On the pressure required for a specified lattice parameter a in BaSnO3 (cubic perovskite)

For BaSnO3 (cubic perovskite), the pressure is to be found at which the lattice parameter a equals 4.08 Å within 0.01 Å. To this end, a series of calculations is performed in LAMMPS 22 Jul 2025 with rigid-ion Morse. Runs were possible at 0, 5, 10 and 20 GPa only, and the discussion below is confined to these settings.

A first run is made at 0 GPa, yielding 4.13 Å. At 5 GPa, the calculation gives 4.08 Å. This setting was selected because the preceding value was too high and because pressure usually shortens the lattice parameters. As this value is within the tolerance of the target, the search is concluded, having required two runs in total.